This section follows a search for the biaxial strain in the (001) plane that brings the maximum atomic spin moment of BaFe2PbO6 (P4/mmm) to 2.858 μB, with a tolerance of 0.007 μB, based on PBE runs in FLEUR. Before these calculations, all structures were relaxed with PBEsol. Runs are available at -2.4, -1.6, -0.8 and 0 % and at no other settings, which means the setting in question can only be one of these.

The initial run is made at 0 % and gives 2.875 μB. With the first run placed at an extreme setting and its result too high, the remaining choices all lay on one side of it. The search therefore continued with -1.6 %, and the result there was 2.811 μB. A straight line through the last two runs reaches the target at about -0.42 %, so the nearest available setting, -0.8 %, is taken next and gives 2.857 μB. This lies within the tolerance, so the search ends here after three runs.